A screen of crystals of four elements for a desired maximum zone-centre phonon frequency without LO shift

Calculations with PBEsol in the unnamed plane-wave code are used to search 13 crystals of four elements for one whose maximum zone-centre phonon frequency without LO shift comes to 458.9 cm⁻¹, allowing a deviation of 20.0 cm⁻¹, with one candidate calculated at a time.

The bulk modulus of each candidate, known from earlier calculations, is listed in the following table.

| candidate | structure | bulk modulus (GPa) |
|---|---|---|
| Ga6AsPN4 | P3m1 | 124 |
| Mn2CoIrGe2 | P-6m2 | 175 |
| Hf2SiSnO8 | I-4m2 | 208 |
| Al3In2AsP4 | R3m | 75 |
| Ba2SiGeN4 | I-4 | 125 |
| ZrHfNb2N4 | I-4m2 | 303 |
| KLiMnCl6 | P312 | 16 |
| Ga2Cu2Se3S | C2 | 75 |
| Ba2ScSbO6 | P4/mmm | 142 |
| Li2GaInS4 | I-4 | 43 |
| TiTaNb2N4 | P4mm | 329 |
| ZnHgTeS | P4/mmm | 72 |
| Ta2NbVN4 | Pmm2 | 348 |

Previous results for crystals of four elements suggest a common trend: where the bulk modulus is higher, the maximum zone-centre phonon frequency without LO shift is mostly higher as well, and the search draws on this.

For the first candidate, Ba2ScSbO6, the result is 703.9 cm⁻¹. The result lies above the target, so the next candidate should have a lower bulk modulus. This is Li2GaInS4, whose bulk modulus is 43 GPa, and it yields 391.0 cm⁻¹. Drawing a straight line through the two most recent results places the target near a bulk modulus of 64 GPa, so ZnHgTeS, the closest of those left at 72 GPa, is calculated next and yields 229.5 cm⁻¹. Against the rule of thumb, ZnHgTeS takes the value further from the target, so the bulk modulus evidently does not decide the outcome on its own. The search goes on from here. With the value too low, the next choice is Ga6AsPN4, which has a higher bulk modulus of 124 GPa and gives 636.4 cm⁻¹. With the value too high, the next choice is Al3In2AsP4, which has a lower bulk modulus of 75 GPa and gives 454.9 cm⁻¹. This crystal thus meets the target of 458.9 cm⁻¹, which concludes the search.